We searched for the pressure that gave BaS (rock salt) a density of 4.762 g/cm³, within 0.020 g/cm³. The calculations used PBEsol in VASP. The answer had to come from runs at 0, 2, 4 and 6 GPa. Those were the only settings allowed.

The search began at 0 GPa, which gave 4.434 g/cm³. We had a value that was too low. The physics was clear: pressure raises the density. So 2 GPa came next. Its result was 4.611 g/cm³.

A straight line through the last two runs reached the target at about 3.7 GPa. The nearest available setting was 4 GPa. It gave 4.769 g/cm³. This was within the tolerance. The search stopped.